**Finding the right Debye temperature among crystals that contain cobalt**

Calculations with PET-OMat-S+D3(BJ) in UPET, made one candidate at a time, are used to find which of 10 crystals that contain cobalt reaches a Debye temperature of 413.81 K, within 10.00 K.

Earlier calculations already give the mean nearest-neighbour distance of each candidate, as the table below shows.

```
candidate      structure  mean nearest-neighbour distance (Å)
Co4Sb3AsS4            R3                               2.3341
Na2GaCoO4           C2/m                               2.0539
TiCoBi      half-Heusler                               2.5793
Co2SbAsS2           P2_1                               2.3078
TiCoAs      half-Heusler                               2.3986
ZrTiCo2P2          P-4m2                               2.3741
NaLiAlCoO4            Cm                               1.9694
ZrTiCo2As2         P-4m2                               2.4391
ZrTiCo2Sb2         P-4m2                               2.5582
ZrTiCo2Bi2         P-4m2                               2.6173
```

Looking at earlier results for crystals that contain cobalt, a larger mean nearest-neighbour distance generally comes with a lower Debye temperature. This trend, limited to crystals that contain cobalt, shapes the search.

1. Beginning with Na2GaCoO4, we obtain a Debye temperature of 630.54 K.
2. Too high, so we turn to a larger mean nearest-neighbour distance, choosing TiCoAs (2.3986 Å), which gives 490.23 K.
3. Joining the last two results with a straight line gives a mean nearest-neighbour distance of about 2.5863 Å for the target, and among the remaining crystals TiCoBi (2.5793 Å) lies nearest. Its result is 328.44 K.
4. A linear estimate from the two latest results places the target at about 2.4840 Å in mean nearest-neighbour distance. ZrTiCo2As2, at 2.4391 Å, is the closest remaining candidate, giving 472.78 K.
5. From the last two results, the linear estimate is a mean nearest-neighbour distance of about 2.4964 Å. ZrTiCo2Sb2 comes nearest among those not yet tried, with 2.5582 Å, and gives 410.36 K.

That settles it: this is the crystal that meets the target of 413.81 K.